The question here is which pressure gives GaAlAs2 (R3m) a minimum direct gap of 0.719 eV, within 0.007 eV. I calculated it with PBE in VASP 6.6.1. The only settings available for runs are 0, 0.5, 1 and 1.5 GPa.

I started at 0 GPa, which gives 0.672 eV.

The next run uses 0.5 GPa and gives 0.718 eV. I chose it because the first run, made at the extreme setting, gave a result that was too low, so only settings on one side were left.

This lies within the tolerance, which ends the search after two runs.